What we set out to find was the biaxial strain in the (001) plane that brought the volume per atom of KNaH2S2 (Pm) to 21.56 Å³ within 0.03 Å³, using PBE calculations in the unnamed plane-wave code. Only the settings -1.5, -1, -0.5 and 0 % are admissible for the calculations.

Our first try was at -1 %, which came out at 21.41 Å³. At this point the value was too low. We knew that stretching a crystal usually gives it more volume, so we moved to 0 %, which gave 21.73 Å³. A straight line through the last two runs reached the target at about -0.53 %. The nearest setting available was -0.5 %, and it gave 21.57 Å³. That fell inside the tolerance, and we were done after three runs.